Matching a wanted Debye temperature across crystals of space group Pm-3m

Using UPET with PET-MAD-S 1.6, the workflow calculates the Debye temperature of 11 crystals of space group Pm-3m one by one until it finds a value of 530 K, within 10 K.

Earlier calculations already provide the mean nearest-neighbour distance for every candidate, and these values are collected in the following table.

| candidate | mean nearest-neighbour distance (Å) |
|---|---|
| Ca3AsI3 | 3.112 |
| Ca3AsCl3 | 2.874 |
| Mg3GaN | 2.307 |
| Sc3AgN | 2.377 |
| La3AlN | 2.745 |
| TaNb3C4 | 2.243 |
| Ca3AsBr3 | 2.962 |
| Cs3KCl4 | 3.433 |
| Na4HF3 | 2.310 |
| Ca3AsF3 | 2.682 |
| Ca3SnSe4 | 2.981 |

Among crystals of space group Pm-3m, earlier results show that those with a larger mean nearest-neighbour distance mostly have a lower Debye temperature. This guides the choice of the next candidate.

Starting the search, Ca3SnSe4 is calculated first and gives 304 K. The result falls short of the target, so the search moves to Mg3GaN, whose mean nearest-neighbour distance of 2.307 Å is smaller. It gives 506 K. With the last result too low, TaNb3C4 is chosen next for its smaller mean nearest-neighbour distance of 2.243 Å. Its calculation gives 537 K. This crystal is therefore the one the search was looking for, and the search ends after three runs.